This search examines 12 crystals of space group R3 that contain germanium for a volume per atom of 19.45 Å³, with a tolerance of 0.40 Å³. Each candidate is calculated individually with LDA, using CP2K. Known values of the mean atomic mass are listed for each candidate in the table below.

```
candidate   mean atomic mass (u)
Zn2SiGeSe6                  70.5
Co3MoSi3Ge                  53.7
Ge7C                        65.1
Si3Ge3N8                    29.6
MgTi2GeO6                   28.9
ZrSi5Ge2C4                  35.4
SiGe7                       67.1
MgCdGe2O6                   37.8
MgZnGeSnO6                  37.7
Si7Ge                       33.7
Co3NiGe4                    65.8
Si5Ge2PbC4                  45.1
```

Earlier results for crystals of space group R3 that contain germanium show that those with a higher mean atomic mass mostly have a larger volume per atom. This guides the choice of candidates.

ZrSi5Ge2C4 is calculated first. Its volume per atom is 13.55 Å³. As the result falls short of the target, the next candidate should have a higher mean atomic mass. Co3MoSi3Ge, at 53.7 u, is chosen and yields 11.79 Å³. The value obtained for Co3MoSi3Ge runs counter to the rule of thumb and lies further from the target. Other influences besides the mean atomic mass are thus at work, and the search goes on. Since the result is too low, the search moves to a higher mean atomic mass. The candidate Zn2SiGeSe6, whose mean atomic mass is 70.5 u, gives 21.10 Å³. The last two results, joined by a straight line, point to a mean atomic mass of about 67.5 u. Calculation for the nearest remaining candidate, SiGe7 with 67.1 u, returns 19.46 Å³. Accordingly, this is the crystal sought, and the search is concluded.